The in-plane stress of WMoN2 (P-3m1) should come to -7.786 GPa, within 0.700 GPa. The question is which biaxial strain in the (0001) plane achieves this, and PBEsol calculations in VASP settle it. Runs were possible at a fixed set of values, namely -1, -0.5, +0.5 and +1 %.

At +0.5 %, the first calculation yields 3.429 GPa. The result is too high. Basic physics says that more stretching needs more tensile stress. This makes -0.5 % the sensible next setting. It returns -3.639 GPa. The last two runs define a straight line. It hits the target at roughly -1.09 %. At -1 %, the nearest setting, the value is -7.438 GPa. It lies within the tolerance of the target. No further run is needed.